**Matching a wanted formation energy across crystals of space group Pm**

Calculations with PBE in VASP, one candidate at a time, look for a formation energy of -0.3488 eV/atom within 0.0500 eV/atom among 11 crystals of space group Pm.

Each candidate's volume per atom is already known from earlier calculations:

```
candidate       volume per atom (Å³)
AuB3Sb3                         22.5
Nb3Al2GaN8                      14.0
Ga3InSb2P2                      26.5
Hf2TaNiSi4                      15.6
TiTa2NbV2C4                     11.9
AlGa3In2P6                      22.6
Al5InN6                         11.5
AgB3P3                          16.9
KNaH2S2                         21.7
Li4TaNb3Ge4O20                  12.6
Sn2Pb2TeSeS2                    29.1
```

Among crystals of space group Pm, those with a larger volume per atom have mostly had a higher formation energy in earlier results, which guides the search. KNaH2S2 first. Its formation energy comes out as -0.7087 eV/atom. Below the target, so a larger volume per atom is tried next. AlGa3In2P6, at 22.6 Å³, gives -0.3716 eV/atom. Done after two runs: AlGa3In2P6 reaches -0.3716 eV/atom.